Locating a prescribed Young's modulus among crystals of space group P4/mmm

A search was undertaken among 11 crystals of space group P4/mmm for a Young's modulus of 197.1 GPa, within 9.0 GPa. Candidates are treated individually, with r2SCAN in the unnamed plane-wave code.

The table below records the volume per atom of the candidates, taken from earlier calculations.

<table>
<tr><th>candidate</th><th>volume per atom (Å³)</th></tr>
<tr><td>BaCaSn2O6</td><td>13.5</td></tr>
<tr><td>Sn2SeS</td><td>26.0</td></tr>
<tr><td>Tl2ICl</td><td>39.4</td></tr>
<tr><td>Pb2SeS</td><td>28.2</td></tr>
<tr><td>Sr3MgO4</td><td>15.6</td></tr>
<tr><td>Al5RhWMo</td><td>14.8</td></tr>
<tr><td>Cd2SeS</td><td>21.6</td></tr>
<tr><td>Ta2CuW</td><td>15.9</td></tr>
<tr><td>NbWSi4</td><td>14.0</td></tr>
<tr><td>CaHf2PbO6</td><td>13.9</td></tr>
<tr><td>TiAlC2</td><td>10.0</td></tr>
</table>

For crystals of space group P4/mmm, a larger volume per atom has mostly been accompanied by a lower Young's modulus in earlier results. This relation is used to direct the search. The search started from Cd2SeS, for which the calculated Young's modulus is 93.6 GPa. As the value is too low, the search moved to a smaller volume per atom, taking CaHf2PbO6 (13.9 Å³). The outcome was 233.5 GPa. The last two results, taken on a straight line, point to a volume per atom of approximately 15.9 Å³. This is best matched among the remaining crystals by Ta2CuW, with 15.9 Å³. The result was 175.2 GPa. Joining the last two results by a straight line gives a volume per atom of about 15.1 Å³ for the target. Among those left, Al5RhWMo (14.8 Å³) is nearest, and its result was 190.8 GPa. This crystal meets the requirement, and the search is accordingly closed.